The aim is a crystal with a band gap of 5.922 eV, within 0.100 eV, chosen from 11 crystals of space group C2/m that contain oxygen. Candidates are calculated one by one with PBE0@PBE in GPAW 26.7.0. These values rest on structures that had already been relaxed, using PBEsol rather than the present method. What I have to start with is the mean atomic mass of each candidate, listed below.

```
candidate   mean atomic mass (u)
Li3Al2GaO6                  20.0
In2Ge2O7                    44.3
CdSnO3                      55.8
AlGaO3                      28.9
Ga2O3                       37.5
TaNbO5                      50.6
LiAg7O4                     68.8
Zr3GeO8                     39.5
TaNO                        70.3
Y2O3                        45.2
SiGe3O8                     31.2
```

Earlier results for crystals of space group C2/m that contain oxygen show that those with a higher mean atomic mass mostly have a smaller band gap. I use this to guide my choice.

I start with In2Ge2O7, whose band gap comes out at 4.445 eV.

That is too low, so I turn to a crystal with a lower mean atomic mass: AlGaO3, at 28.9 u. It gives 5.895 eV.

That meets the target 5.922 eV within the tolerance, so the search ends with this crystal.